For SnP (I4mm), the density depends on the biaxial strain in the (001) plane. Runs with PBE in VASP find the biaxial strain in the (001) plane that gives 5.56 g/cm³, within 0.01 g/cm³. Runs are possible only at -3, -2, -1 and 0 %.

The search starts at -3 %. The result is 5.67 g/cm³. Result so far: too high. From physics, stretching a crystal usually lowers its density. The search therefore continues with -1 %, which gives 5.53 g/cm³.

The target falls between the runs at -3 % and -1 %. The run at -2 % lies between them. It gives 5.60 g/cm³. No setting meets the tolerance. The neighbouring settings -2 % and -1 % give results on either side of 5.56 g/cm³. Neither is close enough. The closest is -1 %, with 5.53 g/cm³. A straight line between the two results reaches 5.56 g/cm³ at about -1.4 %.